Candidates are calculated one after another until one has a band gap of 5.2 eV, within 0.2 eV. The pool holds 11 crystals of space group C2. The method is r2SCAN in GPAW 26.7.0. These calculations start from structures relaxed with PBEsol.

The mean atomic mass of each candidate is already known. The table lists it.

| candidate | mean atomic mass (u) |
|---|---|
| ZrHfO4 | 55.6 |
| VInAs | 80.2 |
| CoCuF8 | 27.4 |
| ZrSi2O6 | 27.0 |
| ScAlSi2O7 | 21.8 |
| Li2TaNbO6 | 38.4 |
| KInP2O7 | 29.8 |
| TiSi2O6 | 22.2 |
| HfSi2O6 | 36.7 |
| Al3Cu2Ag | 52.7 |
| Cd2Ge2Bi3P | 128.5 |

This search draws on earlier results for crystals of space group C2. In those, the band gap was mostly smaller when the mean atomic mass was higher. The next candidate is chosen accordingly. Candidate one is Cd2Ge2Bi3P. The calculated value is 0.0 eV. This is below the target. The next candidate should have a lower mean atomic mass. The choice is ZrHfO4 (55.6 u), which gives 5.2 eV. This crystal is the one that was looked for.